# Matching a wanted volume per atom among crystals of space group Cm that contain sulfur

Candidate by candidate, PBEsol calculations in VASP test 10 crystals of space group Cm that contain sulfur for a volume per atom within 0.3 Å³ of 26.9 Å³.

The mean atomic mass of every candidate is already known, as the table below lists.

| candidate | mean atomic mass (u) |
|---|---|
| Zn4Be2TeSe3S2 | 59.01 |
| Na2ZnSnSe3S | 62.38 |
| RbKCu6S4 | 52.84 |
| Cd6Te3SeS2 | 100.03 |
| Zn3Cd2SeS4 | 62.82 |
| Mg3Zn3Se5S | 58.00 |
| SbAsTe2S | 96.79 |
| ZnIn2Se3S | 80.57 |
| ZrTi3S7O | 39.60 |
| Lu2AlGaS5O | 62.29 |

For crystals of space group Cm that contain sulfur, earlier results link the two properties: where the mean atomic mass is higher, the volume per atom is mostly larger too. That pattern steers the search.

For ZrTi3S7O, the first candidate, the calculation returns 19.7 Å³.

To raise the value, we try ZnIn2Se3S, with a mean atomic mass of 80.57 u, which is higher. It returns 25.8 Å³.

The result falls short. The next candidate, SbAsTe2S, has a higher mean atomic mass of 96.79 u and yields 27.0 Å³.

With that, the search finds its crystal and ends.